The search seeks, among 16 crystals of space group Fm-3m, one with a degree of spin polarisation near the Fermi level of 17 % to within 3 %, calculating each candidate in turn with r2SCAN+rVV10 in VASP. The calculations use structures relaxed earlier with PBEsol.

The mean atomic mass of each candidate is already known:

| candidate | mean atomic mass (u) |
|---|---|
| K2LiMnF6 | 25.41 |
| La2AlFeS6 | 55.30 |
| Sr2FeMoO6 | 42.30 |
| Cs2LiMnF6 | 44.17 |
| Fe3Si | 48.91 |
| Ba2CoWO6 | 61.34 |
| Cs2IrCl6 | 74.53 |
| Ba2FeWO6 | 61.03 |
| V2SnPbO6 | 52.38 |
| La2AlFeSe6 | 83.45 |
| Fe3Sn | 71.56 |
| Fe2SnPbO6 | 53.36 |
| Sr2FeMoSe6 | 80.09 |
| Fe3Rh | 67.61 |
| FeW3 | 151.84 |
| GaFe3 | 59.31 |

For crystals of space group Fm-3m, earlier results indicate that the degree of spin polarisation near the Fermi level mostly falls as the mean atomic mass rises: a higher mean atomic mass usually means a lower degree of spin polarisation near the Fermi level. This informs the selection.

1. Calculation begins with Cs2LiMnF6, whose degree of spin polarisation near the Fermi level is 100 %.
2. The value is too high. La2AlFeSe6 is calculated next, because its mean atomic mass of 83.45 u is higher. The result is 35 %.
3. To lower the result, FeW3, with a higher mean atomic mass of 151.84 u, is calculated next: 19 %.

This meets the target of 17 % within the tolerance, so the crystal is the one looked for.